Calculations with M06-SX in VASP, performed for one candidate at a time, were used to find which of 11 crystals that contain gallium has a band gap of 3.601 eV, within 0.100 eV. For the geometries, we relied on an earlier relaxation with r2SCAN. Known values of the mean atomic mass for all candidates are given in the following table.

<table>
<tr><th>candidate</th><th>mean atomic mass (u)</th></tr>
<tr><td>Ga4SeC2S (I-4)</td><td>51.74</td></tr>
<tr><td>Be2GaCuS4 (I-42m)</td><td>34.94</td></tr>
<tr><td>GaSe (P6_3/mmc)</td><td>74.35</td></tr>
<tr><td>GaP (zinc blende)</td><td>50.35</td></tr>
<tr><td>GaSe (rock salt)</td><td>74.35</td></tr>
<tr><td>GaN (wurtzite)</td><td>41.87</td></tr>
<tr><td>GaCuHg2Se3S (P1)</td><td>100.43</td></tr>
<tr><td>GaSe (zinc blende)</td><td>74.35</td></tr>
<tr><td>GaBAsP (R3m)</td><td>46.61</td></tr>
<tr><td>NbGaO4 (I-4m2)</td><td>37.77</td></tr>
<tr><td>GaCuHg2Se3S (Cc)</td><td>100.43</td></tr>
</table>

In earlier results for crystals that contain gallium, those with a higher mean atomic mass were mostly found to have a smaller band gap, and the candidates were selected accordingly.

We began with GaSe (rock salt), whose band gap comes out as 0.000 eV.

Next, Be2GaCuS4 was chosen for its lower mean atomic mass of 34.94 u, since the previous value was too low. It yields 3.647 eV.

This crystal is therefore the one sought, and the search ended after two runs.